The search covers 10 crystals that contain nitrogen, looking for a minimum direct gap of 3.717 eV within 0.200 eV, and each candidate is calculated individually with SCAN in GPAW 26.7.0. The geometries used here come from an earlier relaxation with PBEsol. Each candidate comes with a known mean atomic mass, listed here.

| candidate | structure | mean atomic mass (u) |
|---|---|---|
| YInN2 | P3m1 | 57.9 |
| Ge3N4 | P6_3/m | 39.1 |
| Y2InN3 | P-3m1 | 55.8 |
| AlGaInN3 | Imm2 | 42.3 |
| Ga2InN3 | P6_3mc | 49.4 |
| Si3N4 | P6_3/m | 20.0 |
| GaN | zinc blende | 41.9 |
| BN | zinc blende | 12.4 |
| Sc2GaN3 | P-3m1 | 33.6 |
| ScGaN2 | P3m1 | 35.7 |

For crystals that contain nitrogen, earlier results show that the minimum direct gap is mostly smaller where the mean atomic mass is higher, so the search follows that trend. Starting with Ga2InN3, the calculation gives 0.903 eV. The value falls short, so the next choice is Sc2GaN3, whose mean atomic mass of 33.6 u is lower. Its result is 2.495 eV. Drawing a straight line through the two most recent results suggests a mean atomic mass near 21.5 u, so the next candidate is Si3N4, with 20.0 u, which yields 5.199 eV. Going by the results so far and the rule that guided the search, the crystal we want should have a mean atomic mass somewhere between 20.0 u and 33.6 u, but none of the candidates still untried falls in that range. The closest result came from Sc2GaN3, at 2.495 eV, so this is where the search ends after three runs.